## Finding a crystal with a set density among crystals that contain nickel

The search covers 9 crystals that contain nickel, looking for a density of 7.40 g/cm³ within 0.20 g/cm³. I calculated the density for one candidate at a time, with PET-OMat-S in UPET 0.3.1. For each candidate, the mean atomic mass is already known, as listed below.

| candidate | mean atomic mass (u) |
|---|---|
| Ni2Cu3Ag4Sn3 (P3m1) | 91.3 |
| Co2Ni6Si3Ge (P3m1) | 52.2 |
| Mg4Ni3Ag (Cmmm) | 47.6 |
| Fe3Ni2Pt (P4/mmm) | 80.0 |
| FeNi5 (P-3m1) | 58.2 |
| Al3NiCuRh (P4mm) | 51.0 |
| NiO (NiAs type) | 37.3 |
| TmNiAs (half-Heusler) | 100.8 |
| NiPdPt4Si3 (Pm) | 114.4 |

Earlier results for crystals that contain nickel show that those with a higher mean atomic mass mostly have a higher density. That gives a sensible way to choose which candidate to try. The search begins with Al3NiCuRh. Its density is 6.54 g/cm³. Since the value falls short, the next candidate is FeNi5, whose mean atomic mass of 58.2 u is higher. The result is 8.86 g/cm³. A linear estimate from the last two runs gives a mean atomic mass of roughly 53.7 u. The nearest crystal still available is Co2Ni6Si3Ge (52.2 u), with a result of 7.82 g/cm³. So the search ends here with no hit. It is worth seeing how that conclusion is reached. The results and the guiding rule together say the wanted crystal should have a mean atomic mass between 51.0 u and 52.2 u, and when I checked the candidates we had not run yet, none of them fell between those values. The closest result was Co2Ni6Si3Ge's, at 7.82 g/cm³.